The aim here is to find the biaxial strain in the (001) plane at which the volume per atom of V2WO6 (P4_2/mnm) reaches 10.251 Å³, to within 0.010 Å³. This was done with calculations using r2SCAN in the unnamed code. For this part of the report, the only settings that could be modelled were -2.4, -1.6, -0.8 and 0 %.

The search began with a run at -1.6 %, giving 10.343 Å³. It is known that stretching a crystal usually gives it more volume. As the result up to this point was too high, this pointed towards -2.4 %, which gave 10.253 Å³. As this falls within the tolerance, no further runs were needed.